CdPbO2 (P4mm): setting the band gap by varying the pressure

The question is at which pressure the band gap of CdPbO2 (P4mm) reaches 0.943 eV, within 0.020 eV. This is answered by calculations with rev-vdW-DF2 in VASP 6.6.1. The available settings are limited to 0, 1.5, 3, 4.5 and 6 GPa.

The initial run was done at 0 GPa and yields 1.422 eV. A result that is too high at the edge of the range leaves only one direction open. Accordingly, 3 GPa was chosen next, giving 1.267 eV. The direction was correct but the step was too short. At 4.5 GPa, further along, 1.098 eV is obtained. A straight line through the last two runs reaches the target at about 5.9 GPa. The nearest available setting is 6 GPa, which gives 0.956 eV. The target of 0.943 eV is thus met within tolerance, and the search stops here.